### Finding the biaxial strain in the (0001) plane that gives NaScO2 (R-3m) a chosen minimum optical phonon frequency

Calculations with PBEsol, run in Quantum ESPRESSO, can tell us at which biaxial strain in the (0001) plane the minimum optical phonon frequency of NaScO2 (R-3m) comes to 161.7 cm⁻¹, within a tolerance of 0.8 cm⁻¹. Only the following settings can be computed: 0, +1.5, +3 and +4.5 %.

We begin at 0 %, which gives 167.0 cm⁻¹. The first run already used a setting at one end of the available range, and its result came out too high. That leaves only settings on one side to try, so the next run uses +1.5 %. It gives 161.7 cm⁻¹. That result lies within the tolerance, and the search ends here, after two runs.